At which share of Zr replaced by Hf does the lattice parameter a of ZrC (rock salt) reach 4.6242 Å, within 0.0030 Å? We answer this with calculations using PET-OMAD-S in UPET. Runs are available at 0, 25, 50, 75 and 100 % and at no other settings.

A first calculation at 0 % yields 4.6685 Å. The value from the first run, made at the end of the range, is too high. The remaining settings all lie on one side, so 50 % comes next. It yields 4.6400 Å.

The straight line through our last two points crosses the target near 78 %. Running at 75 %, the closest setting, gives 4.6251 Å. We are now close enough to the target of 4.6242 Å, and the search is complete after three runs.